The task is to find, among 11 crystals of four elements, a crystal whose effective hole mass is 2.273 mₑ within 0.060 mₑ. Each candidate is calculated in turn with PBE, using VASP.

From earlier calculations, the candidates have the following band gaps:

\begin{tabular}{lrr}
\hline
candidate & structure & band gap (eV) \\
\hline
ScTaSi2O8 & I-4 & 3.499 \\
MgSnC2N4 & C2/m & 0.522 \\
NaNb2HO6 & R3 & 2.808 \\
BaZr2SnO6 & Cmcm & 2.547 \\
ScTaPb2S6 & Pmma & 0.502 \\
Ba2TaAlO6 & Fm-3m & 3.532 \\
Mg2BeCd2Te5 & R3m & 1.342 \\
AlGa3B2P6 & Cm & 0.891 \\
Hf2SiGeO8 & Cmmm & 1.535 \\
SrSn2PbO6 & Pmn2\_1 & 1.238 \\
Al6Ga2P7N & Cm & 0.598 \\
\hline
\end{tabular}

Earlier results for crystals of four elements show that those with a larger band gap mostly have a larger effective hole mass. This guides the choice of the next candidate.

We start with ScTaPb2S6 and obtain 0.891 mₑ. The value falls short of the target. A crystal with a larger band gap is next, NaNb2HO6 with 2.808 eV, and it gives 2.274 mₑ. Its value matches the target of 2.273 mₑ within the tolerance, so this is the crystal we were looking for.